This search goes through 12 films with (001) faces that contain gold, calculating the density of states near the Fermi level of each in turn with PBEsol in the unnamed plane-wave code, until one reaches 0.26 states/eV per atom within 0.02 states/eV per atom. Earlier calculations give the mean nearest-neighbour distance of each candidate:

| candidate | crystal structure | film | mean nearest-neighbour distance (Å) |
|---|---|---|---|
| Y5Sc10Au3Te12(001) | – | 9 Å, Sc at the surface | 2.836 |
| Y5In10Au3Te12(001) | – | 9 Å, In at the surface | 2.903 |
| BeAu(001) | P2_13 | 4.7 Å | 2.323 |
| Y5AuTe4(001) | I4/m | 9.1 Å | 2.916 |
| AuSnSb(001) | P2_13 | 10.0 Å | 2.692 |
| Ta8Au(001) | I4/mmm | 6.8 Å | 2.749 |
| AuSn4(001) | Ccce | 9.8 Å | 2.775 |
| AlAu2(001) | I4/mmm | 17.5 Å | 2.716 |
| AlAuHg(001) | – | 9 Å, Hg at the surface | 2.798 |
| InAu3BiSb(001) | P2_1/m | 8.8 Å | 2.707 |
| AlGaAu(001) | – | 9 Å, Ga at the surface | 2.736 |
| AuSn2Sb2(001) | C2/c | 9.8 Å | 2.759 |

The choice is guided by earlier results for films with (001) faces that contain gold: where the mean nearest-neighbour distance is larger, the density of states near the Fermi level is mostly higher too.

First up: AlAuHg(001), with a density of states near the Fermi level of 0.39 states/eV per atom. With the value too high, AlAu2(001) is tried next for its smaller mean nearest-neighbour distance of 2.716 Å. Result: 0.25 states/eV per atom. This crystal is the one sought, matching 0.26 states/eV per atom. The search ends after two runs.